## Determination of the share of P replaced by C yielding a specified lattice parameter a for Al5GaAs2P4 (Cm)

Calculations with PBEsol in VASP 6.6.1 were used to find the share of P replaced by C at which Al5GaAs2P4 (Cm) attains a lattice parameter a of 14.3983 Å, within 0.0004 Å. The settings available for the runs are limited to 0, 8.33, 12.5 and 25 %.

Initially, a value of 14.3997 Å was obtained at 8.33 %. The result exceeds the target. Since one run cannot indicate the direction, a further run was made at 0 %, which yielded 14.5107 Å. Since the last step led away from the target, the setting was changed to 12.5 %, on the other side, yielding 14.3986 Å. With this, the target was reached to within the tolerance after three runs in total.